The question here is which of 16 crystals of space group P-6m2 has a longitudinal speed of sound of 8.4 km/s, within 0.2 km/s. We calculate the longitudinal speed of sound for one candidate at a time, using MACE-MPA-0 in MACE. We start from the known mean atomic mass of each candidate, listed here.

```
candidate  mean atomic mass (u)
Ta3Nb5N8                   70.0
NbNi6Mo                    67.6
ZrCrN2                     42.8
Au2SnBi                   180.4
Rh6WMo                    112.2
CuRu3                      91.7
CdCu2Sn                    89.6
NiAg9                     103.0
AlCu6Rh                    63.9
AlCo2Ni                    50.9
NbVC2                      42.0
Mg2PCl                     28.8
CoNiRu2                    79.9
HfNbNi6                    77.9
TlAgTe                    146.6
TiWSi2                     72.0
```

In crystals of space group P-6m2, as earlier results show, the longitudinal speed of sound mostly decreases as the mean atomic mass becomes higher. This served as our guide in the search.

The first candidate is CuRu3, and its longitudinal speed of sound comes out as 6.1 km/s. Too low, so we move to a lower mean atomic mass. The candidate NbVC2 has 42.0 u and gives 8.4 km/s. This crystal is the one the search was after. Finding it took two runs in total.